# Which of the gallium-doped crystals reaches the wanted change in volume per atom

Target: a change in volume per atom of 2.2 % ± 0.1 %, among 15 gallium-doped crystals. Each change in volume per atom is calculated individually with r2SCAN in the unnamed code. Earlier calculations give the following values of distance to the site's neighbours for the candidates.

| candidate | crystal structure | defect | mean distance to neighbours (Å) |
|---|---|---|---|
| Si6GeC5 | Pmm2 | Ga-doped, cell of 48 atoms | 2.049 |
| CsCSN | Pnma | Ga-doped, cell of 32 atoms | 1.778 |
| CdS | wurtzite | Ga-doped, cell of 36 atoms | 2.378 |
| Mo3Sn | Pm-3n | Ga-doped, cell of 32 atoms | 2.781 |
| ZrTi3Si8 | Amm2 | Ga-doped, cell of 36 atoms | 2.640 |
| CaNiGe | P4/nmm | Ga-doped, cell of 24 atoms | 2.430 |
| Mg3ZnO4 | P2/m | Ga-doped, cell of 32 atoms | 2.108 |
| Hf2Ge | I4/mcm | Ga-doped, cell of 24 atoms | 2.787 |
| Al2Mo | Cmmm | Ga-doped, cell of 54 atoms | 2.761 |
| Zr5Si3 | P6_3/mcm | Ga-doped, cell of 32 atoms | 2.953 |
| NbN | NiAs type | Ga-doped, cell of 48 atoms | 2.272 |
| MgGeO3 | R-3 | Ga-doped, cell of 40 atoms | 2.087 |
| MgZnO2 | R-3m | Ga-doped, cell of 32 atoms | 2.064 |
| Si4GeC3 | Pm | Ga-doped, cell of 32 atoms | 2.121 |
| HfSiN2O | P2_1 | Ga-doped, cell of 30 atoms | 1.884 |

The choice of candidate follows a trend seen in earlier results for gallium-doped crystals: a larger distance to the site's neighbours mostly comes with a smaller change in volume per atom.

For Ga-doped MgGeO3, the first candidate, the calculated change in volume per atom is 1.5 %.

That is too low, so a crystal with a smaller distance to the site's neighbours comes next: Ga-doped CsCSN, with a distance to the site's neighbours of 1.778 Å. It gives 2.2 %.

The search therefore ends here, with this crystal as the one sought.